**Which of the crystals of two elements has the wanted density**

Calculations with WC in SIESTA are used, one candidate at a time, to find which of 15 crystals of two elements reaches a density of 10.50 g/cm³, allowing 0.20 g/cm³.

The mean atomic mass of every candidate is already known and is listed below.

```
candidate,mean atomic mass (u)
FeCu (P4/mmm),60
PtSb2 (Pa-3),146
GaAs (zinc blende),72
RbO (P6_3/mmc),51
TiO2 (I4_1/amd),27
AlAg (P4/mmm),67
PdAs2 (Pa-3),85
ZrO2 (fluorite),41
RuSi2 (fluorite),52
SrC2 (P-1),37
LiH (rock salt),4
MnS (R-3m),43
YN (rock salt),51
PdSi2 (I4/mcm),54
AlAg (Pbcm),67
```

The choice is guided by earlier results for crystals of two elements, in which the mean atomic mass and the density mostly rise together. The calculation for RuSi2, the first candidate, yields a density of 5.73 g/cm³. The value is too low, which points to a higher mean atomic mass. The next choice, PtSb2 at 146 u, yields 10.53 g/cm³. This result lies within the tolerance, and the crystal is the one sought.